At which share of In replaced by Al does the band gap of InSb (zinc blende) reach 0.45 eV, within 0.08 eV? I answer this question with LDA calculations in GPAW. I can only run the calculation at the following settings: 0, 25, 50, 75 and 100 %.

The first run, at 75 %, gives 0.89 eV. Since the result lies above the target and one run says nothing about the direction, I add a run at 25 %, which gives 0.22 eV. Fitting a straight line through the two latest runs, I estimate 42 %. At 50 %, the closest setting available, the value is 0.60 eV. No setting meets the tolerance. The target of 0.45 eV lies between the results for 25 % and 50 %, which are neighbours, but neither is close enough. The closest is 50 %, with 0.60 eV. A straight line between the two results reaches the target at about 40 %.